# Which biaxial strain in the (0001) plane gives SbI3 (R-3) the wanted electronic permittivity

Goal: an electronic permittivity of 7.62 for SbI3 (R-3), within 0.01, by choice of biaxial strain in the (0001) plane. The runs are done with PBE+D3(BJ) in the unnamed plane-wave code. The choice of settings is limited to -0.5, 0, +0.5 and +1 %.

At 0 %, the first calculation yields 7.56. The result falls short of the target. A second run at -0.5 % is needed to see the trend, and it yields 7.62. This meets the target of 7.62 within the tolerance, and the search stops.